# Candidates among crystals of three elements for a wanted shear modulus

Here is how I searched 10 crystals of three elements for a shear modulus of 80.10 GPa, within 4.00 GPa. The runs used GFN1-xTB in tblite 0.8.0, one candidate at a time.

The table lists the mean nearest-neighbour distance of every candidate. These values come from earlier calculations.

| candidate | mean nearest-neighbour distance (Å) |
|---|---|
| B4AsP3 (Cm) | 1.9866 |
| TiSi3C4 (R3m) | 1.9194 |
| TaSi3Ge4 (Amm2) | 2.4374 |
| HfTi7N8 (P2/m) | 2.0704 |
| Al4AsP3 (I-42m) | 2.3952 |
| InB3P4 (I-42m) | 2.0914 |
| Al4As3P (R3m) | 2.3985 |
| Si7SnC8 (Pm) | 1.9299 |
| In4AsP3 (Cc) | 2.5866 |
| SiGe2Sn3 (P3m1) | 2.6236 |

Among crystals of three elements, a larger mean nearest-neighbour distance mostly goes with a lower shear modulus. That guides the choice here.

Si7SnC8 came first, with a result of 125.15 GPa.

Too high. Next was InB3P4, with a larger mean nearest-neighbour distance of 2.0914 Å. The result was 62.48 GPa.

A straight line through the two latest results hits the target at a mean nearest-neighbour distance of about 2.0460 Å. The best match left is HfTi7N8, at 2.0704 Å, and it gave 107.89 GPa.

The search came up empty after three runs. For a target of 80.10 GPa, the results and the search rule say the mean nearest-neighbour distance should lie between 2.0704 Å and 2.0914 Å. No untried candidate does. InB3P4 was the closest, at 62.48 GPa.